## The minimum direct gap of ZnCd3Se4 (P3m1) as a function of strain along [11-20] under uniaxial stress

The question for ZnCd3Se4 (P3m1) is which strain along [11-20] under uniaxial stress puts its minimum direct gap at 1.617 eV, allowing 0.005 eV either way. We find out with HSE06 calculations in VASP 6.6.1. The geometries were not relaxed in this step, but earlier with PBEsol. Only the settings 0, +1.5, +3 and +4.5 % were available for the calculations.

Starting with 0 %, we get 1.711 eV. With the first run at an extreme setting and its value too high, every remaining setting lies on one side of it. Of these, we take +3 % next, and it gives 1.645 eV. The straight line through the last two points meets the target at roughly +4.3 %. At +4.5 %, the closest available setting, the result is 1.615 eV. That is close enough to the target of 1.617 eV, and the search stops after three runs.

All of the runs described above are gathered in the table that follows, in the order they were made.

```json
[
  {"strain (%)": 0, "minimum direct gap (eV)": 1.711},
  {"strain (%)": 3, "minimum direct gap (eV)": 1.645},
  {"strain (%)": 4.5, "minimum direct gap (eV)": 1.615}
]
```